Which of 12 crystals of space group Cm has a minimum direct gap of 0.756 eV, to within 0.100 eV? To answer this, candidates are calculated one after another with r2SCAN+D3(BJ) in the unnamed plane-wave code. The mean atomic mass of each candidate is already known and is listed below.

<table>
<tr><th>candidate</th><th>mean atomic mass (u)</th></tr>
<tr><td>Ga4Se3S</td><td>68</td></tr>
<tr><td>Sb4Te3Se2S</td><td>106</td></tr>
<tr><td>In4TeSeS2</td><td>91</td></tr>
<tr><td>BiSb5Te9</td><td>131</td></tr>
<tr><td>ScAlIn2O6</td><td>40</td></tr>
<tr><td>GaInSbAs</td><td>95</td></tr>
<tr><td>NaTi2HO5</td><td>22</td></tr>
<tr><td>Sb6Te4Se4S</td><td>106</td></tr>
<tr><td>Ga2SeS</td><td>63</td></tr>
<tr><td>CaMg3Se4</td><td>54</td></tr>
<tr><td>Nb2SeS3Br4</td><td>68</td></tr>
<tr><td>Sc2Bi2Te3Se3</td><td>113</td></tr>
</table>

Among crystals of space group Cm, a higher mean atomic mass has in earlier results mostly gone with a smaller minimum direct gap, and the selection is guided accordingly.

For ScAlIn2O6, the first candidate, the minimum direct gap comes out as 3.170 eV. Since the result is too high, the search moves to a higher mean atomic mass. The candidate Sc2Bi2Te3Se3, whose mean atomic mass is 113 u, gives 0.706 eV. Accordingly, this is the crystal sought, and the search is concluded.